The question is which of 9 films that contain tin has an electron affinity of 2.7 eV, within 0.1 eV. We calculate the electron affinity one candidate at a time, with rev-vdW-DF2 in CP2K 2026.2. Before these calculations, the structures had been relaxed with a different method, PBE.

For each candidate the band gap is known from earlier calculations, and the values are as follows.

| candidate | crystal structure | film | band gap (eV) |
|---|---|---|---|
| Ge5Sn(11-20) | P3m1 | 4.2 Å, H-capped | 1.604 |
| SnGeSiC(11-20) | P3m1 | 7.5 Å | 0.173 |
| Si2Ge2SnC(100) | Imm2 | 3.8 Å | 0.854 |
| Si3Ge3SnC(010) | Cm | 3.8 Å | 0.710 |
| Si2Sn(110) | Imma | 3.9 Å, H-capped | 3.055 |
| SiGe2Sn(11-20) | P3m1 | 6.2 Å, H-capped | 1.762 |
| Si2Ge3Sn(100) | Pmn2_1 | 6.2 Å, H-capped | 1.444 |
| Sr2ZrSnO6(100) | P4/mbm | 11.6 Å | 2.030 |
| SiSnC2(110) | I-42d | 8.4 Å | 0.306 |

We are guided by earlier results for films that contain tin, in which those with a larger band gap mostly show a smaller electron affinity.

For Si2Ge2SnC(100), the first candidate, the electron affinity is 4.2 eV. Since the value is too high, we pick a candidate with a larger band gap. That is Si2Sn(110), at 3.055 eV, which yields 2.7 eV. That matches the target of 2.7 eV, so this crystal is the one sought.